The task is to find, among 14 crystals of space group R3m, one with a minimum direct gap of 3.53 eV ± 0.09 eV. Candidates are calculated one after another with WC in FLEUR MaX-R8.1. Before these calculations, the crystal structures had been relaxed with PBEsol. The table gives the known mean atomic mass of all candidates.

```
candidate  mean atomic mass (u)
CdZnS2                       60
YGa2InN4                     50
CaMgSO                       28
KNbO3                        36
Sc2O3                        28
BaMgSO                       52
ZrTiGe2O6                    38
Mg2TeS                       52
InAlN2                       42
SrMgSO                       40
Cu3TeS3Cl                    56
CdPbTeS                     120
TaRuCN                       77
Tl3SbS3                     119
```

Among crystals of space group R3m, a higher mean atomic mass has mostly gone together with a smaller minimum direct gap in earlier results. The search uses this as a guide.

1. We start with SrMgSO. Its minimum direct gap comes out as 2.24 eV.
2. The result lies below the target, which points to a lower mean atomic mass. The next candidate is Sc2O3, with 28 u, and it gives 3.58 eV.

The result matches the target of 3.53 eV within the tolerance, and this crystal is the one sought. The search ends after two runs.